Using UPET with PET-OMat-S, I determine at which biaxial strain in the (0001) plane the density of KSbN2O8 (R-3) is 3.474 g/cm³, to within 0.010 g/cm³. The protocol allows runs at -3, -1.5, 0, +1.5 and +3 % and at no other settings.

I begin with a run at 0 % and obtain 3.559 g/cm³. The last run left the value too high. Given that stretching a crystal usually lowers its density, the next setting should be +1.5 %. With it I get 3.513 g/cm³. I estimate the target at about +2.8 % with a straight line through the previous two runs. Running at +3 %, the nearest setting, I obtain 3.481 g/cm³. This is within the tolerance, so I stop here.

I list the complete sequence of runs below, in the order in which I performed them.

| strain (%) | density (g/cm³) |
|---|---|
| 0 | 3.559 |
| 1.5 | 3.513 |
| 3 | 3.481 |